The question is at which strain along [0001] under uniaxial stress the volume per atom of AgBiSe2 (R-3m) comes to 25.45 Å³, within 0.02 Å³. It was answered by calculations with MACE-MPA-0 using MACE. No settings other than -1.5, 0, +1.5 and +3 % can be used in the calculations.

The search was begun at 0 %, where 25.32 Å³ was obtained.

The result up to this point was too low. This, together with the fact that stretching a crystal usually gives it more volume, led to +1.5 % being calculated next, and 25.45 Å³ was obtained.

The target of 25.45 Å³ was thus met within the tolerance, and no further runs were made.